Runs with PBEsol in the unnamed plane-wave code search for the biaxial strain in the (001) plane that brings the maximum zone-centre phonon frequency without LO shift of LiGa (Fd-3m) to 374.9 cm⁻¹, within 1.0 cm⁻¹. At -3, -2, -1 and 0 % a run is possible, and at no other setting.

The first run, at 0 %, gives 366.4 cm⁻¹. Run one took an extreme setting and fell short. Settings on one side are all that is left. Trying -1 % gives 372.3 cm⁻¹. The change helped but did not suffice. At -2 %, further along, the value is 378.4 cm⁻¹. The search ends without a match. Between the neighbouring settings -2 % and -1 % the target of 374.9 cm⁻¹ is crossed, yet both results miss the tolerance. -1 % comes closest, at 372.3 cm⁻¹. Linear interpolation puts the target near -1.4 %.

For reference, the runs in the order they were carried out:

| strain (%) | max. phonon at Γ, no LO shift (cm⁻¹) |
|---|---|
| 0 | 366.4 |
| -1 | 372.3 |
| -2 | 378.4 |